### In4As2PN (Pm): finding the strain along [010] under uniaxial stress that gives a chosen uniaxial stress

Which strain along [010] under uniaxial stress brings the uniaxial stress of In4As2PN (Pm) to 0.9 GPa, within 0.2 GPa? Calculations with PBE, carried out in VASP, settle this. The available runs are limited to -2.4, -1.2, +1.2 and +2.4 %.

Starting at +2.4 %, we obtain 1.8 GPa.

At this stage the value is too high. Because more stretching needs more tensile stress, the search moves to +1.2 %. The result is 0.9 GPa.

This lies within the tolerance. The search ends here.